### LiCl (rock salt): lattice parameter a as a function of share of Cl replaced by H

The question is at which share of Cl replaced by H the lattice parameter a of LiCl (rock salt) reaches 5.1425 Å, within 0.0600 Å. Calculations with PBE in Quantum ESPRESSO answer it. Runs are available only at the following settings: 0, 25, 50, 75 and 100 %.

Run one is at 25 %. It gives 5.0004 Å.

The value is too low. One run gives no direction. The second run, at 50 %, yields 4.8033 Å.

The last two runs define a straight line. It meets the target at about 7 %. At 0 %, the nearest setting, the value is 5.1492 Å.

This value counts as a match for the target of 5.1425 Å. The search ends here.